We have 16 crystals that contain carbon. We want one with an effective electron mass of 0.08 mₑ, give or take 0.02 mₑ. Each candidate is calculated separately with r2SCAN in VASP.

We start from what earlier calculations give us. That is the minimum direct gap of every candidate, listed below.

```
candidate  structure  minimum direct gap (eV)
CaP2C           R-3m                      1.0
CuTeCN        P6_3mc                      1.6
MnCO3           R-3c                      3.4
Si5SnC6         P31m                      2.8
Na2PdC2        P-3m1                      1.1
CuCN            P6mm                      1.8
SrAgCO3F       P-6m2                      2.3
LiCNO            R3m                      5.5
Mg4CBr4       I4/mmm                      1.5
Rb2PdC2        P-3m1                      1.7
CdCN2           R-3m                      2.8
RbCdHCO3       P-6m2                      1.6
Ba2Li2CS       P-6m2                      0.9
Cd4CCl4       I4/mmm                      1.4
Ba2Na2CS       P-6m2                      0.7
SnC             P3m1                      1.1
```

Here is a rule of thumb for crystals that contain carbon. When the minimum direct gap is larger, the effective electron mass is mostly larger, too. Earlier results support this, and we use it to choose.

We start with Mg4CBr4. The result is 0.17 mₑ.

The result is too high, so the next minimum direct gap should be smaller. SnC has 1.1 eV. It gives 0.09 mₑ.

This is close enough to 0.08 mₑ. So this crystal is the one we wanted.